Tuning the volume per atom of Y (hcp) by isotropic strain

The question addressed here is at which isotropic strain the volume per atom of Y (hcp) equals 38.96 Å³ to within 0.20 Å³. Calculations with r2SCAN in the unnamed code are used to answer it. The available runs are restricted to the settings -5.91, -1.4, 0, +4.95 and +5.32 %.

At −5.91 %, the first run yields 27.87 Å³. The last value was too low. Because a stretched lattice has more volume per atom, the search continued at 0 %, where the value is 33.46 Å³. Drawing a straight line through the two most recent results gives about +5.81 % for the target. The run at +5.32 %, the nearest available setting, gives 39.09 Å³. With this result the target of 38.96 Å³ is met within the tolerance, and the search ends.